One by one, 11 crystals of space group R3m are calculated with PET-OMat-S in UPET, with the goal of finding a maximum zone-centre phonon frequency without LO shift of 296.70 cm⁻¹ within 20.00 cm⁻¹. For each candidate, the table below lists the bulk modulus obtained in earlier calculations.

| candidate | bulk modulus (GPa) |
|---|---|
| In5As4P | 49.8 |
| InBSbP | 68.0 |
| Ta3VWC5 | 319.2 |
| Si6SnPb | 64.9 |
| Al5B2N7 | 213.5 |
| Ga2In3P5 | 63.6 |
| Co3Ni3Ru | 187.6 |
| Y5Ga2N7 | 112.4 |
| ZnCdTe2 | 37.3 |
| HfTiC | 134.6 |
| LaCrFeO4 | 127.9 |

Earlier results for crystals of space group R3m show that those with a higher bulk modulus mostly have a higher maximum zone-centre phonon frequency without LO shift. This trend guides the choice among the candidates. Starting with LaCrFeO4, we obtain a maximum zone-centre phonon frequency without LO shift of 611.63 cm⁻¹. Since the value is too high, we move to a crystal with a lower bulk modulus, namely ZnCdTe2 at 37.3 GPa. Its result is 164.01 cm⁻¹. The last two results, joined by a straight line, point to a bulk modulus of about 64.2 GPa. We take Ga2In3P5, whose bulk modulus of 63.6 GPa is closest, and obtain 353.09 cm⁻¹. A straight line through the last two results puts the target at a bulk modulus of about 55.8 GPa. Among the remaining candidates, In5As4P comes nearest, at 49.8 GPa, and it gives 293.61 cm⁻¹. That crystal meets the target within the tolerance, so the search concludes here, having taken four runs.